The task is to find, among 14 crystals that contain oxygen, one with a minimum direct gap of 2.23 eV, give or take 0.10 eV. Candidates are calculated one by one with LDA in VASP 6.6.1.

The table that follows sets out the formation energy for each candidate, taken from earlier calculations.

```
candidate             formation energy (eV/atom)
ZrPbBi2O6 (R3)                           -2.1064
TaNbO5 (I4mm)                            -2.9313
Hf3TiO8 (Pmm2)                           -3.8020
LaYMgO4 (I4mm)                           -3.5468
SiO2 (P4_12_12)                          -3.1377
ZrSiO4 (P-4m2)                           -3.0209
La2LuAlO6 (C2/m)                         -3.7762
ZrSi3O8 (R3m)                            -3.1498
AlGa2Ag3O6 (C2/m)                        -1.8088
Li2TaSbO6 (R3)                           -2.5591
MgZn3O4 (P3m1)                           -2.0413
ScAlO3 (R-3)                             -3.6685
Ba2GaInO4F2 (I4/mmm)                     -2.8144
GaIn2BiO6 (R3)                           -1.8706
```

Among crystals that contain oxygen, a higher formation energy has usually gone together with a smaller minimum direct gap. That pattern steers the search.

For Ba2GaInO4F2, the first crystal calculated, the minimum direct gap is 1.42 eV. The result falls short, pointing to a crystal with a lower formation energy. We take ZrSi3O8, at -3.1498 eV/atom, and obtain 4.40 eV. A straight line through the last two results puts the target at a formation energy of about -2.9056 eV/atom. The nearest of the remaining candidates is TaNbO5, at -2.9313 eV/atom, and it gives 1.22 eV. A straight line through the last two points suggests a formation energy near -3.0007 eV/atom. Of those left, ZrSiO4 (-3.0209 eV/atom) comes closest, and yields 2.27 eV. With that result, the search has found its crystal, after four runs.